### Determination of the biaxial strain in the (0001) plane that gives LaAgNCl (R3m) the required mean nearest-neighbour distance

This section describes a search for the biaxial strain in the (0001) plane that brings the mean nearest-neighbour distance of LaAgNCl (R3m) to 2.5919 Å, within 0.0020 Å. All runs use PBEsol in GPAW 26.7.0. Runs can be carried out at 0, +1, +2 and +3 % only.

The first run, at 0 %, gives 2.5826 Å.

At this stage the result is too low. It is known that stretching a crystal usually moves its atoms apart. The search therefore moves to +1 %, where the calculated value is 2.5932 Å.

This is sufficiently close to 2.5919 Å, and the search concludes at this point.

Interpolation between the calculated points places the exact value of 2.5919 Å at approximately +0.88 %.